The aim is to find the pressure at which the mean nearest-neighbour distance of AlIn3B2N6 (Cm) reaches 1.731 Å, within 0.001 Å. Calculations with r2SCAN in VASP are used to answer this. Runs can be performed at 0, 2.5, 5 and 10 GPa, and at no settings in between.

A first calculation at 0 GPa returns 1.740 Å. At this point the result is too high. It is known that pressure usually brings the atoms closer together. This points the search toward 5 GPa, where the value is 1.731 Å. The value is close enough to the target, and the search ends after two runs.